This section describes a search among 9 crystals that contain carbon for one whose minimum direct gap equals 1.1 eV, within 0.1 eV. Each candidate is calculated individually with mBJ in VASP 6.6.1. The crystal structures used in these calculations had previously been relaxed with PBE. For all candidates, the mean atomic mass is available in advance. The values are as follows.

| candidate | structure | mean atomic mass (u) |
|---|---|---|
| NaLiC2 | C2/c | 13.5 |
| Si2SnCO8 | C2 | 26.2 |
| Mg2SiCO6 | R32 | 18.5 |
| SnC | zinc blende | 65.4 |
| Cs2PdC2 | P-3m1 | 79.3 |
| HfSi3C4 | P3m1 | 38.8 |
| Si3C | P3 | 24.1 |
| SnC2O6 | C222 | 26.5 |
| ZrSi4C5 | R3m | 26.4 |

For crystals that contain carbon, previous results indicate that the minimum direct gap is mostly smaller where the mean atomic mass is higher. The next candidate is chosen on this basis. The search begins with SnC2O6. Its minimum direct gap is calculated to be 3.8 eV. As the result is too high, a candidate with a higher mean atomic mass is taken next. For HfSi3C4 (38.8 u), the calculation gives 1.6 eV. Since the result exceeds the target, the next candidate should have a higher mean atomic mass. SnC, at 65.4 u, is selected and yields 1.1 eV. This is the crystal that was sought, and the search concludes here.